The question for this part of the work was at what strain along [100] under uniaxial stress the minimum direct gap of ZnCd3Se4 (Pm) comes to 0.46 eV, within 0.01 eV. We answered it with PBEsol+D3(BJ) calculations in GPAW 26.7.0. All calculations start from structures that had previously been relaxed with r2SCAN. Only the settings 0, +0.8, +1.6 and +2.4 % were available for runs, and no values between them have been computed.

We began at +2.4 % and obtained 0.44 eV.

After the first run, made at an extreme of the range, came out too low, the direction of the search was fixed, and the following run at +1.6 % produced 0.47 eV. That is close enough to the target of 0.46 eV, and no further runs were needed.